# Setting the pressure for a target mean nearest-neighbour distance in In3Cu5O4 (Cm)

Which pressure brings the mean nearest-neighbour distance of In3Cu5O4 (Cm) to 1.9325 Å, give or take 0.0020 Å? Runs with MACE-MPA-0 in MACE settle it. The available runs cover 0, 1.5, 3, 4.5 and 6 GPa and nothing in between.

We start at 0 GPa and obtain 1.9500 Å. So far the result is too high, and pressure usually brings the atoms closer together. That points the search toward 3 GPa, where the value becomes 1.9337 Å. With the target reached within the tolerance, no further runs are needed. In total the search took two runs.